## Volume per atom of ZnCd2SeS2 (P3m1) as a function of biaxial strain in the (0001) plane

The search determines the biaxial strain in the (0001) plane at which the volume per atom of ZnCd2SeS2 (P3m1) reaches 25.842 Å³ to within 0.050 Å³, using SevenNet-0 calculations in SevenNet. Values exist only at 0, +0.75, +1.5 and +2.25 %, with no intermediate settings.

Initially, at 0 %, the value is 25.283 Å³.

With the current value too low, the search moves to +1.5 %, because stretching a crystal usually gives it more volume. This setting gives 25.736 Å³.

Going further in the same direction, the run at +2.25 % gives 25.963 Å³.

The target of 25.842 Å³ falls between the results of the neighbouring settings +1.5 % and +2.25 %, and the search ends without a setting that meets it. Linear interpolation suggests about +1.85 %. Of the two, +1.5 % is closer, with 25.736 Å³.

A complete list of the runs, in the order made, follows.

| strain (%) | volume per atom (Å³) |
|---|---|
| 0 | 25.283 |
| 1.5 | 25.736 |
| 2.25 | 25.963 |